Which thickness of a hydrogen-capped film with (11-20) faces brings the band gap of Si3Sn (R3m) to 0.929 eV? We accept anything within 0.030 eV. To find out, we run PBE in GPAW 26.7.0. There are runs at 6.1, 8.1, 10.2 and 12.2 Å. Those are the only settings we can use.

First try: 6.1 Å. That gives 1.467 eV.

With the extreme setting yielding an excessive value in the first run, the remaining candidates all lie on a single side. The subsequent calculation at 8.1 Å returns 1.184 eV.

Right direction, too small a step. We push on to 10.2 Å. The result is 1.028 eV.

Still short of the target, though moving the right way. At 12.2 Å we get 0.911 eV.

This is close enough to 0.929 eV. We are done, after four runs.